The volume per atom of NbTe2 (CdI2 type) is to be brought to 25.2 Å³ (tolerance 0.1 Å³) by varying the biaxial strain in the (0001) plane. Each run uses PBE+D3(BJ) in VASP 6.6.1. Runs can be set up at -3, -1.5, 0, +1.5 and +3 %. Intermediate settings are not possible.

First run at 0 %: 25.0 Å³. With the value too low, +1.5 % is taken next, since stretching a crystal usually gives it more volume. Obtained: 25.5 Å³. 0 % and +1.5 % are adjacent settings. The target 25.2 Å³ lies between their results, but neither is within tolerance. Closest: 0 %, with 25.0 Å³. Linear interpolation between the two reaches the target at about +0.6 %.